# Minimum direct gap of V2ZnO6 (C2/m) tuned by pressure

Aim of this series: the pressure giving V2ZnO6 (C2/m) a minimum direct gap of 2.401 eV within 0.006 eV, found from runs with r2SCAN in VASP 6.6.1. Only the settings 0, 2, 4, 6 and 8 GPa were available for runs.

Started at 0 GPa. Result: 2.507 eV. The result of the first run, made at an end of the range of settings, was too high. That left only the settings on one side. 2 GPa was tried next and gave 2.456 eV.

Fitting a straight line to the last two runs gave about 4.2 GPa. The closest setting on hand, 4 GPa, was run next and gave 2.418 eV. The change went toward the target but did not reach it. A run further on, at 6 GPa, gave 2.398 eV. That met the target within the tolerance. The search was closed after four runs.